For Fe2CoPd (P4/mmm), we look for the biaxial strain in the (001) plane that brings the mean nearest-neighbour distance to 2.518 Å, to within 0.001 Å, using EAM calculations in LAMMPS 22 Jul 2025. For this, the options are -4.5, -3, -1.5 and 0 %, with nothing outside that list.

Run one is at 0 % and comes out at 2.501 Å. Run one used an extreme setting, and its value was too low. That leaves settings on one side only, and -3 % comes next, giving 2.515 Å.

The last step went the right way but not far enough, so the next run goes further, to -4.5 %. It gives 2.518 Å. Close enough to 2.518 Å, so no further runs are needed.